Here we search for one setting. What thickness of a film with (001) faces brings the minimum direct gap of LiI (rock salt) to 4.35 eV? We accept any result within 0.01 eV. The runs use ABINIT with PBEsol. Our choice is limited to 5.9, 8.9, 11.8 and 14.8 Å. Any other setting is outside what we can compute.

We start at 5.9 Å. The result is 4.40 eV. We started at the extreme setting. The value was too high. So we can only move in one direction, and 8.9 Å comes next. It gives 4.35 eV. That is within the tolerance, so the search ends.